**Maximum zone-centre phonon frequency without LO shift of NaNdS2 (R-3m) as a function of biaxial strain in the (0001) plane**

For NaNdS2 (R-3m), we look for the biaxial strain in the (0001) plane at which the maximum zone-centre phonon frequency without LO shift equals 244.7 cm⁻¹ within a tolerance of 0.4 cm⁻¹. The answer is found by running PBE calculations in the unnamed code at several settings. Calculations in this data set can be run only at -1, -0.5, 0, +0.5 and +1 %, and no intermediate settings are available.

A first calculation at 0 % returns 243.4 cm⁻¹. The value is below the target. Since one run alone does not tell in which direction to go, a second one follows at +1 %, giving 239.4 cm⁻¹. From a straight line through the previous two points, the target should lie at about -0.32 %. The run at -0.5 %, the closest setting available, returns 245.4 cm⁻¹. Although the target of 244.7 cm⁻¹ lies between the results of -0.5 % and 0 %, which are neighbours among the available settings, neither result is within the tolerance, so no setting was found. Of the two, -0.5 % is closer, at 245.4 cm⁻¹, and a straight line through both results reaches the target near -0.32 %.